The aim of this part is to find the shear strain between [010] and [100] at which the mean nearest-neighbour distance of FeCo2Pt (P2/m) reaches 2.511 Å, to within 0.002 Å, using EAM calculations in LAMMPS 22 Jul 2025. Only the settings 0, +1.12, +2.25 and +3.38 % were available for the runs.

At 0 %, the first calculation gives 2.551 Å. Run one used an end setting and came out too high. That leaves settings on one side only. Next is +2.25 %, which gives 2.525 Å. A straight line through the last two runs reaches the target at about +3.5 %, so the next run was made at the nearest available setting, +3.38 %, which gives 2.512 Å. This meets the target of 2.511 Å within the tolerance, which brought the search to an end.